Calculations with PET-MAD-S 1.6 in UPET were made for one candidate after another, to find among 11 crystals of three elements one with an elastic constant C33 of 212.85 GPa within 10.00 GPa. The following table gives the volume per atom of the candidates, as found in earlier calculations.

```
candidate          volume per atom (Å³)
HfSiS (P4/nmm)                   16.561
Al4Sb3As (P-4m2)                 27.808
Mg4CdSe5 (R3m)                   26.866
Mg2IBr3 (P-6m2)                  32.981
MgCdSe2 (P-4m2)                  27.482
HfNb3N4 (R-3m)                   11.012
La2Pd2Bi (P4/mbm)                25.552
NaMgSb (P4/nmm)                  27.200
HfSi5C6 (P3m1)                   11.252
Mg2TeS (P3m1)                    27.780
KBaI3 (P4/mbm)                   54.333
```

For crystals of three elements, earlier results showed that the elastic constant C33 was mostly lower where the volume per atom was larger. The search made use of this.

Calculation began with HfSi5C6, whose elastic constant C33 came out at 476.67 GPa. The result exceeded the target, and Mg2IBr3, whose volume per atom was 32.981 Å³, was chosen for its larger volume per atom. It gave 102.34 GPa. A linear estimate through the last two results suggested a volume per atom near 26.566 Å³. The nearest remaining candidate, Mg4CdSe5 at 26.866 Å³, yielded 80.69 GPa. Against the rule of thumb, the result for Mg4CdSe5 lay further from the target than before. The volume per atom thus did not account for everything, and the search proceeded. A result that low called for a smaller volume per atom. The next candidate, HfSiS, with a volume per atom of 16.561 Å³, gave 212.40 GPa. This crystal was the one sought, and no further candidates were examined.